Using VASP 6.6.1 and PBE, the minimum direct gap of 12 crystals of space group P3m1 is calculated candidate by candidate until one reaches 0.379 eV within 0.080 eV. For each candidate, the mean nearest-neighbour distance from earlier calculations is listed here.

| candidate | mean nearest-neighbour distance (Å) |
|---|---|
| Si7Ge5 | 2.40 |
| CdPbS2 | 2.64 |
| ZrSi3C4 | 1.95 |
| NaBiTe2 | 2.97 |
| Zn5HgTe6 | 2.70 |
| Cu2BrCl | 2.38 |
| ZnCd3S4 | 2.49 |
| Mg3Cd3Se5S | 2.59 |
| Si2GeSnO8 | 1.66 |
| Cd8SeS7 | 2.58 |
| BaSr2Ti2SnO9 | 2.15 |
| YScBi2O6 | 2.28 |

Since earlier results for crystals of space group P3m1 show that a larger mean nearest-neighbour distance mostly comes with a smaller minimum direct gap, the mean nearest-neighbour distance serves as a guide.

A first calculation on Si2GeSnO8 returns 2.867 eV.

Too high, then. Next is Zn5HgTe6, whose mean nearest-neighbour distance of 2.70 Å is larger, and it yields 0.356 eV.

With this crystal the search ends after two runs.